We look for the biaxial strain in the (010) plane at which the effective hole mass of WMo3S8 (Pmm2) reaches 0.694 mₑ, within 0.005 mₑ, using rev-vdW-DF2 in VASP. We can run at -0.75, 0, +0.75 and +1.5 % only.

First, at 0 %: 0.757 mₑ. That is too high, and one run does not show which way to go, so a second run follows at +1.5 %. It gives 0.693 mₑ. Since this falls within the tolerance, no further run is needed.